We seek the biaxial strain in the (0001) plane at which LiInTe2 (P3m1) has a maximum zone-centre phonon frequency without LO shift of 357.48 cm⁻¹, to within 0.90 cm⁻¹, and determine it with PET-MAD-S 1.6 calculations in UPET 0.3.1. Only a discrete set of settings can be examined here, namely 0, +0.75, +1.5 and +2.25 %.

We begin at 0 % and obtain 368.55 cm⁻¹. The first run used a setting at one end of the available range, and its value came out too high. Only the settings on one side of it therefore remain, and the next is +0.75 %, which gives 364.03 cm⁻¹. Drawing a straight line through the last two results, we expect the target at about +1.84 %. The closest setting we can use is +1.5 %. It gives 357.69 cm⁻¹. With this result inside the tolerance, the search is complete. It took three runs.